# Log: screening point defects in crystals that contain rhodium by defect formation energy

Question for this entry: which of the 9 point defects in crystals that contain rhodium reaches a defect formation energy of 1.862 eV (within 0.100 eV)? Each candidate gets its own SevenNet-0 calculation in SevenNet 0.13.0.

I collected the maximum shift of a host atom of the candidates from earlier calculations:

| candidate | crystal structure | defect | max. shift of a host atom (Å) |
|---|---|---|---|
| ZnCdRh4O8 | F-43m | Rh vacancy, cell of 27 atoms | 0.33 |
| CuRh2Se4 | spinel | Cu vacancy, cell of 27 atoms | 0.05 |
| MgZnRh4O8 | F-43m | Mg-on-Rh antisite, cell of 28 atoms | 0.07 |
| Y2ZnRh | P4/mmm | Rh-on-Zn antisite, cell of 32 atoms | 0.06 |
| Ga2Rh5As | Pbam | Rh vacancy (next to 2 As, 4 Ga and 8 Rh), cell of 31 atoms | 0.21 |
| RhO2 | P4_2/mnm | O interstitial, cell of 25 atoms | 0.68 |
| Al4CuRh | I422 | Al-on-Cu antisite, cell of 24 atoms | 0.09 |
| Rh3Si2 | P-3m1 | He interstitial, −1% biaxial strain in the (0001) plane, cell of 31 atoms | 0.06 |
| ThGaRh | P-62m | Th-on-Rh antisite (next to 3 Ga and 6 Th), cell of 27 atoms | 0.21 |

From what I have seen before for point defects in crystals that contain rhodium, the maximum shift of a host atom and the defect formation energy tend to rise together. I pick candidates on that basis.

First run: the Al-on-Cu antisite in Al4CuRh, with a defect formation energy of 0.386 eV.

Below target. Next candidate: the Rh vacancy in Ga2Rh5As, maximum shift of a host atom 0.21 Å, which is larger. It gives 0.860 eV.

That is too low, so next is a crystal with a larger maximum shift of a host atom: the Rh vacancy in ZnCdRh4O8, at 0.33 Å. It gives 1.470 eV.

To bring the value up I chose the O interstitial in RhO2, whose maximum shift of a host atom of 0.68 Å is larger. Its result is 1.870 eV.

Good enough: this crystal meets the target, and it took four runs.